Selecting from crystals of space group P4/mmm that contain oxygen by minimum direct gap

Among 8 crystals of space group P4/mmm that contain oxygen, a crystal with a minimum direct gap of 3.5 eV, within 0.1 eV, was sought. Candidates were calculated one after another with BLYP in SIESTA 5.4.2.

Before the search, the mean nearest-neighbour distance of every candidate was available from earlier work, and these values were tabulated as follows.

```
candidate  mean nearest-neighbour distance (Å)
Ba2ZrTiO6                                 2.23
BaCaHf2O6                                 2.26
BaCaTi2O6                                 2.14
ZrTiPb2O6                                 2.19
BaCaZr2O6                                 2.27
TiSnPb2O6                                 2.19
HfTiPb2O6                                 2.19
Ca2ScNbO6                                 2.14
```

Earlier results for crystals of space group P4/mmm that contain oxygen showed that those with a larger mean nearest-neighbour distance mostly had a larger minimum direct gap, and this guided the choice of candidates. First, Ca2ScNbO6 was calculated, with a result of 1.4 eV. The value fell short of the target, and BaCaZr2O6, whose mean nearest-neighbour distance of 2.27 Å was larger, was calculated next. It gave 3.5 eV. The search therefore ended with this crystal, which came within the tolerance of the target.